## Selection among films with (110) faces that contain selenium by electron affinity

This section searches 8 films with (110) faces that contain selenium for an electron affinity of 1.8 eV within 0.1 eV, calculating one candidate after another with r2SCAN in the unnamed code.

Values of mean nearest-neighbour distance for the candidates, from earlier calculations:

| candidate | crystal structure | film | mean nearest-neighbour distance (Å) |
|---|---|---|---|
| PbSe(110) | rock salt | 8.6 Å | 2.86 |
| Mg5Zn5Te6Se4(110) | – | 11 Å, Se at the surface | 2.55 |
| BiAsSe(110) | Pnma | 8.7 Å | 2.62 |
| SnSeS(110) | Imma | 5.3 Å | 2.52 |
| Th5Si5Se4O16(110) | – | 13 Å, Se at the surface | 1.85 |
| Rb2Se(110) | antifluorite | 11.5 Å | 3.41 |
| AlAgSe2(110) | I-42d | 10.7 Å | 2.42 |
| CdSe(110) | zinc blende | 8.8 Å | 2.60 |

Among films with (110) faces that contain selenium, a larger mean nearest-neighbour distance has in earlier results mostly gone with a smaller electron affinity. The choice of candidates follows this rule.

The first candidate is AlAgSe2(110), with an electron affinity of 3.9 eV. The result exceeds the target. The next candidate has a larger mean nearest-neighbour distance: Rb2Se(110) (3.41 Å), giving 1.4 eV. Since the value lies below the target, BiAsSe(110) is chosen for its smaller mean nearest-neighbour distance of 2.62 Å. It yields 3.8 eV. The value is above the target, which calls for a larger mean nearest-neighbour distance. PbSe(110), at 2.86 Å, gives 3.4 eV. For the target of 1.8 eV, the results so far and the search rule place the mean nearest-neighbour distance of the wanted crystal between 2.86 Å and 3.41 Å. None of the untried candidates falls within these bounds. The nearest value found was 1.4 eV, for Rb2Se(110).